**Which biaxial strain in the (0001) plane gives Mo4Se7S (P3m1) the wanted density**

Using PET-OMat-S+D3(BJ) in UPET 0.3.1, I searched for the biaxial strain in the (0001) plane at which Mo4Se7S (P3m1) has a density of 6.788 g/cm³, to within 0.008 g/cm³. The available runs cover -0.5, 0, +0.5 and +1 % and nothing in between.

The run at -0.5 % comes out at 6.939 g/cm³. At this point the value was too high, and it is known that stretching a crystal usually lowers its density. Following that, I tried 0 %, which gave 6.889 g/cm³. A straight line through the last two runs reaches the target at about +1.01 %. The nearest setting available is +1 %, which gives 6.788 g/cm³. This lies close enough to the target of 6.788 g/cm³, and I stopped after three runs.

Each run discussed in this entry appears in the following table, in the order it was made.

| strain (%) | density (g/cm³) |
|---|---|
| -0.5 | 6.939 |
| 0 | 6.889 |
| 1 | 6.788 |